The question is simple to state: what biaxial strain in the (001) plane gives HfSi2GeO8 (Imm2) a minimum direct gap of 4.51 eV, to within 0.01 eV? Calculations with HSE06@PBE in GPAW 26.7.0 provide the answer. All structures come from an earlier relaxation with PBEsol. For this question, I am limited to -2, -1, 0, +1 and +2 %.

At -2 % the calculation gives 4.69 eV. Since I began at an extreme setting and the value was too high, every remaining candidate lies on one side of it. I therefore move to 0 % and obtain 4.57 eV. If I draw a straight line through the last two results, it meets the target near +1.0 %. I run the closest available setting, +1 %, and obtain 4.51 eV. The result is close enough to the target, so I end the search after three runs.